This entry seeks a crystal with a density of 5.21 g/cm³, within 0.10 g/cm³, among 8 crystals of space group P4mm. Each candidate is calculated in turn with PET-MAD-S 1.6, using UPET 0.3.1.

The mean atomic mass of each candidate is already known and is listed below.

| candidate | mean atomic mass (u) |
|---|---|
| TiSnPb2O6 | 67.70 |
| HgSn2Pb2Te5 | 149.04 |
| ZnAlGe | 55.00 |
| TiPbSO2 | 63.83 |
| CuAu2Sn | 144.05 |
| KSnO3 | 41.16 |
| Ba2SrTi3O9 | 43.32 |
| ZrTiSn2O6 | 47.25 |

In earlier results for crystals of space group P4mm, those with a higher mean atomic mass have mostly shown a higher density. The search makes use of this.

The first candidate is KSnO3, with a density of 4.18 g/cm³. With the result below the target, ZnAlGe follows, having a mean atomic mass of 55.00 u, which is higher. Its result is 5.23 g/cm³. This crystal meets the target within the tolerance and is the one sought, found after two runs.